Finding the pressure that gives AuBiH4 (Cmmm) a target lattice parameter c

Which pressure gives AuBiH4 (Cmmm) a lattice parameter c of 3.1562 Å, to within 0.0008 Å? Runs with optB88-vdW in SIESTA settle the question. Only the settings 0, 1, 2 and 3 GPa are available for runs.

The first run, at 1 GPa, gives 3.1653 Å. The current value is too high. From physics we know that pressure usually shortens the lattice parameters, so 3 GPa is the sensible next choice. It yields 3.1561 Å. That meets the target within the tolerance. The search ends here, after two runs. The interpolated setting for exactly 3.1562 Å is about 2.98 GPa.